Which of 13 crystals of space group I-42m has a minimum direct gap of 0.68 eV, within 0.10 eV? We answer this one candidate at a time. Each calculation uses PBE in VASP. Each candidate's formation energy was calculated before. The values are listed here.

| candidate | formation energy (eV/atom) |
|---|---|
| LaLuSc2O6 | −3.405 |
| Zr2HfTiS8 | −1.258 |
| Li3SbTe4 | −0.525 |
| Zr2HfTiSe8 | −1.013 |
| CaZrAl2O6 | −3.042 |
| SrTi2SnO6 | −2.691 |
| Zr3HfSe8 | −1.078 |
| BaZrAl2O6 | −2.878 |
| Li2Cu2SnS4 | −0.499 |
| La2WO6 | −2.975 |
| Rb3NbSe4 | −1.061 |
| Zr2HfTiO8 | −3.353 |
| SrCaZr2O6 | −3.287 |

For crystals of space group I-42m, formation energies and minimum direct gaps mostly move in opposite directions in earlier results. So a higher formation energy points to a smaller minimum direct gap. The choice follows this rule.

The first candidate is CaZrAl2O6. Its minimum direct gap comes out as 2.75 eV. The value is too high. We choose Zr2HfTiS8, whose formation energy is higher, at −1.258 eV/atom. It returns 0.74 eV. This crystal is the one we were looking for. The search ends.